Search over biaxial strain in its plane for MoTeSe (single layer). Target band gap: 0.92 eV ± 0.02 eV. Method r2SCAN, program VASP. The grid of settings is fixed at 0, +1.2, +2.4 and +3.6 %, so every run has to use one of these.

Starting at 0 %: 1.25 eV. Starting at an end of the range gave a value that was too high. That leaves settings on one side only. The next run uses +1.2 % and gives 1.15 eV. Straight-line estimate: +4.0 %. Next run at +3.6 %, the nearest available, returns 0.91 eV. The target is met within tolerance after three runs. No further runs.